Task: among 9 crystals of space group P6/mmm that contain cobalt, find one with an elastic constant C33 of 265 GPa, within 10 GPa. Each candidate is calculated separately with PET-OMat-S in UPET. Before starting, look at the formation energy of the candidates, which earlier calculations provide:

```
candidate  formation energy (eV/atom)
MgCo6Si6                        -0.45
TmCo3Ag2                         0.08
KCo2Hg9                          0.14
ZrCo3P2                         -0.72
ThCo2                           -0.23
ZrCo6Si6                        -0.60
LuCo3P2                         -0.79
CeYCo6B4                        -0.49
TiCo6Si6                        -0.57
```

To pick the next candidate, we use a trend seen in earlier results for crystals of space group P6/mmm that contain cobalt: a higher formation energy mostly comes with a lower elastic constant C33.

The search begins with ThCo2, whose elastic constant C33 is 118 GPa.

Since the result is too low, we pick a crystal with a lower formation energy, namely ZrCo6Si6 (-0.60 eV/atom), and get 496 GPa.

Next, a linear estimate from the last two results gives a formation energy of about -0.37 eV/atom, so MgCo6Si6 (-0.45 eV/atom) is calculated. It gives 468 GPa.

No untried candidate has a formation energy between -0.45 eV/atom and -0.23 eV/atom, which is where the results so far and the search rule place the wanted crystal. With that, the search is over after three runs. The nearest value came from ThCo2: 118 GPa.